This section determines the pressure required for SnBiSbS4 (I-4m2) to reach a lattice parameter a of 5.5819 Å within 0.0040 Å. All runs were performed in Quantum ESPRESSO 7.5 at the PBE level. Of all conceivable settings, runs are possible only at 0, 1, 2 and 3 GPa.

Starting at 0 GPa gave 5.6692 Å. It is known that pressure usually shortens the lattice parameters. Because the current value is too high, 1 GPa was chosen next, and it yielded 5.6374 Å.

From a straight line through the last two points, the target is expected at approximately 2.7 GPa, so the nearest available setting, 3 GPa, was used next, giving 5.5820 Å. The required value of 5.5819 Å is reproduced within the tolerance. No further settings were tried.

The runs are summarised below in chronological order.

```
pressure (GPa)   a (Å)
0               5.6692
1               5.6374
3               5.5820
```